Which of the 14 crystals that contain sulfur reaches a density of 4.437 g/cm³, within 0.200 g/cm³? The candidates are calculated in turn with PBE, using VASP. The candidates and their known mean atomic mass are as follows.

```
candidate	mean atomic mass (u)
Sc2SnS (P4/mmm)	60
Ge5S (F-43m)	66
Ga3S (Cu3Au type)	60
BeRhS3 (P6/mmm)	42
Hf2S (P4/nmm)	130
PtS2 (P4_2/mmc)	86
GaSi2S2 (P4/mmm)	38
CdS5 (P2_12_12)	45
BiS4 (P-43m)	67
Au2TeS3 (I4/mmm)	103
Be7S (P1)	12
YGe2S3 (P6mm)	55
Ga2PdS2 (Cmmm)	62
NbWS4 (P4/mmm)	67
```

In earlier results for crystals that contain sulfur, the mean atomic mass and the density mostly rise together: a higher mean atomic mass goes with a higher density. This is used to select the next candidate. Starting with Ga2PdS2, the density is found to be 5.647 g/cm³. The result exceeds the target. The next candidate therefore has a lower mean atomic mass: YGe2S3 (55 u), which gives 3.612 g/cm³. Since the value lies below the target, Sc2SnS follows, with its higher mean atomic mass of 60 u. It yields 4.301 g/cm³. With this value the target of 4.437 g/cm³ is met within the tolerance, and this crystal is taken as the one sought.